**Pressure required for a specified lattice thermal conductivity at 300 K in LiAlO2 (R-3m)**

The task is to determine the pressure that brings the lattice thermal conductivity at 300 K of LiAlO2 (R-3m) to 29.5 W/(m K) within 0.3 W/(m K). All runs use PBEsol in Quantum ESPRESSO 7.5. The accessible settings are limited to 0, 1.5, 3 and 4.5 GPa.

A first calculation at 0 GPa returns 23.2 W/(m K). Result of the first run, made at an extreme setting: too low. This leaves settings on one side only. 3 GPa is run next and gives 27.2 W/(m K). The last two runs, joined by a straight line, give an estimate of about 4.7 GPa. The next run is at 4.5 GPa, the nearest setting available, and gives 29.3 W/(m K). This is within tolerance of the target, and the search ends.